Worked example: the biaxial strain in the (001) plane at which Fe2CoNi (P4/mmm) reaches a given strain normal to the plane

At what biaxial strain in the (001) plane does the strain normal to the plane of Fe2CoNi (P4/mmm) reach 1.8 %, to within 0.2 %? We answer this with calculations using MEAM in LAMMPS 22 Jul 2025. It should be borne in mind that the computations are limited to -1, -0.5, +0.5 and +1 %.

At +0.5 % the calculation gives -0.8 %. It is known that a crystal that is stretched in a plane usually gets thinner across it. With the present result too low, that points us towards -0.5 %, and the calculation there gives 0.8 %.

Drawing a straight line through the two most recent results, we expect the target near -1.12 %. We therefore run at -1 %, the closest setting to hand, and obtain 1.7 %. That result is close enough to the target of 1.8 %, and the search ends after three runs.